The task is to find the uniaxial strain along y that gives ZnS (wurtzite) a pressure of −0.50 GPa. The result may differ from the target by 0.05 GPa. Each run uses PBE in the unnamed plane-wave code. Calculations are available only at -4.07, -0.68, +0.7 and +0.88 %.

A first calculation at −0.68 % yields 0.47 GPa. At this point the value is too high. The relevant fact is that stretching a crystal lowers the pressure in it. This points to +0.88 % as the next setting. The run gives −0.59 GPa. A linear estimate from the last two runs puts the target near +0.75 %. The closest setting that can be used is +0.7 %. The run there gives −0.47 GPa. This is within the tolerance of the target. The search stops here.

The table below gives each run in turn. The sequence matches the order of the work.

```
strain (%),pressure (GPa)
-0.68,0.47
0.88,-0.59
0.7,-0.47
```